Question: at which biaxial strain in the (001) plane does the minimum direct gap of NbSbO5 (Cc) reach 1.84 eV, within 0.01 eV? We answer this with PBE calculations in SIESTA 5.4.2. Only the settings -2.4, -1.6, -0.8 and 0 % are available for runs.

The first run, at 0 %, gives 1.71 eV. Run one sat at the edge of the available settings. The value it gave was too low. So the search can only move one way from here. Next up is −0.8 %, which gives 1.75 eV. A straight line through the last two points hits the target near −2.60 %. Running at −2.4 %, the closest setting, gives 1.84 eV. This value is close enough to the target of 1.84 eV. The search took three runs.